Search over pressure for a target mean nearest-neighbour distance in ZnCd2S3 (Imm2)

Calculations with r2SCAN+D4 in the unnamed plane-wave code are used to find the pressure at which the mean nearest-neighbour distance of ZnCd2S3 (Imm2) equals 2.3794 Å to within 0.0030 Å. The search is confined to 0, 1.5, 3 and 6 GPa, since runs are possible at these settings only.

The initial calculation is made at 6 GPa and returns 2.3394 Å. Status: the value is too low. It is known that pressure usually brings the atoms closer together. Setting 1.5 GPa lies on the side this indicates, and its result is 2.3809 Å. That meets the target of 2.3794 Å within the set tolerance, so no further runs are needed. Exactly 2.3794 Å would correspond to about 1.66 GPa, by interpolation between runs.